Among 9 crystals that contain germanium, one with a band gap of 1.5 eV, within 0.1 eV, is sought. Candidates are calculated one at a time with r2SCAN in VASP. The geometries come from an earlier relaxation with LDA.

For all candidates, the mean atomic mass is known in advance:

```
candidate,structure,mean atomic mass (u)
Zn4Si3GeSb8,P-4,87.03
ZrCo6Ge6,P6/mmm,67.74
Mo3Ge,Pm-3n,90.12
ZrGeO4,Pmmn,37.98
SiGeO4,Cmmm,27.45
Zn4Si3GeAs8,P-4,63.61
Zn2SiGeN4,P2_1,35.94
Zn4Si3GeP8,P-4,41.64
GeSn,R-3m,95.67
```

In crystals that contain germanium, as earlier results show, the band gap mostly falls as the mean atomic mass rises, being smaller where the mean atomic mass is higher, and the choice follows this.

The search starts with Zn2SiGeN4, which gives 3.3 eV. Since the result lies above the target, the next candidate should have a higher mean atomic mass. The choice is ZrCo6Ge6 (67.74 u), giving 0.0 eV. The result is too low, which points to a lower mean atomic mass. The next candidate is therefore Zn4Si3GeP8, with a mean atomic mass of 41.64 u, and it gives 1.5 eV. This crystal is therefore the one sought, found after three runs.